We asked at which share of Ga replaced by Al the lattice parameter a of Ga3In3AsP5 (Cm) reaches 4.020 Å, to within 0.001 Å, and answered this with PET-OMAD-S calculations in UPET 0.3.1. Runs could be performed only at 0, 33.3, 66.7, 83.3 and 100 %.

The first run, at 83.3 %, gives 4.022 Å. The value is above the target. Since one run alone cannot tell us which way to go, we tried 100 % next and obtained 4.024 Å. Fitting a straight line to the last two points gives an estimate of about 67 %. The next run is at the nearest available setting, 66.7 %, and gives 4.020 Å. The result falls within the tolerance, which completes the search after three runs.